Biaxial strain in the (0001) plane as a handle on the mean nearest-neighbour distance of InGaZnO4 (R3m)

Let's find, for InGaZnO4 (R3m), the biaxial strain in the (0001) plane at which the mean nearest-neighbour distance is 1.9801 Å, allowing 0.0009 Å either way. The calculations are done with PBEsol in VASP 6.6.1. The runs available to us cover -3, -2, -1 and 0 %, and nothing in between.

We start at 0 % and get 1.9850 Å. Here is the reasoning. The value is too high, and stretching a crystal usually moves its atoms apart. Following that, we pick −2 % and get 1.9741 Å. Drawing a straight line through these two points, the target falls at roughly −0.9 %. We go to −1 %, the closest setting we can use, and get 1.9806 Å. So we are within the tolerance of the target and can stop here.